At which pressure does LiBr (wurtzite) reach a lattice parameter c of 6.62 Å, within 0.02 Å? We settle this with PET-OMat-S calculations done in UPET. We can run the calculation at 0, 1.5, 3 and 4.5 GPa, but not at settings between these values.

The first run, at 0 GPa, gives 6.76 Å. Our current value was too high. Physics helps here: pressure usually shortens the lattice parameters. That fixes the side of the next setting, 3 GPa, and the run there gave 6.50 Å.

Drawing a straight line through the last two results puts the target at roughly 1.6 GPa. The next run was therefore at 1.5 GPa, the nearest available setting, and gives 6.61 Å. That result falls inside the tolerance, and the search ends after three runs.

All runs mentioned above appear in the table below, in the same order in which they were made.

| pressure (GPa) | c (Å) |
|---|---|
| 0 | 6.76 |
| 3 | 6.50 |
| 1.5 | 6.61 |